## Selecting one of the crystals of space group Imma by its mean nearest-neighbour distance

Out of 16 crystals of space group Imma, I want one whose mean nearest-neighbour distance comes to 2.8112 Å within 0.0300 Å. The calculations use PBEsol in VASP, and I do them for one candidate at a time. Known values of the mean atomic mass for all candidates:

```json
[
  {"candidate": "Y2HfTiO7", "mean atomic mass (u)": 47},
  {"candidate": "MgZnCu", "mean atomic mass (u)": 51},
  {"candidate": "AlCuAg", "mean atomic mass (u)": 66},
  {"candidate": "TiCoCuO4", "mean atomic mass (u)": 33},
  {"candidate": "TiSnTe4", "mean atomic mass (u)": 113},
  {"candidate": "CdTiO3", "mean atomic mass (u)": 42},
  {"candidate": "HfSnTe2S2", "mean atomic mass (u)": 103},
  {"candidate": "MgAl", "mean atomic mass (u)": 26},
  {"candidate": "YAlIr", "mean atomic mass (u)": 103},
  {"candidate": "LaCoO3", "mean atomic mass (u)": 49},
  {"candidate": "WS3", "mean atomic mass (u)": 70},
  {"candidate": "MgTiO3", "mean atomic mass (u)": 24},
  {"candidate": "YAlSe3", "mean atomic mass (u)": 71},
  {"candidate": "ZnAlInO4", "mean atomic mass (u)": 39},
  {"candidate": "Zr2SiN4", "mean atomic mass (u)": 38},
  {"candidate": "BaLiCuO2", "mean atomic mass (u)": 48}
]
```

For crystals of space group Imma, earlier results link a higher mean atomic mass to a larger mean nearest-neighbour distance in most cases. That guided which candidate I took.

1. First run: HfSnTe2S2, giving 2.6445 Å.
2. Since the result is below the target, I picked a crystal with a higher mean atomic mass: TiSnTe4, at 113 u. It gives 2.7941 Å.

That is within tolerance of the target, so this is the crystal the search was for.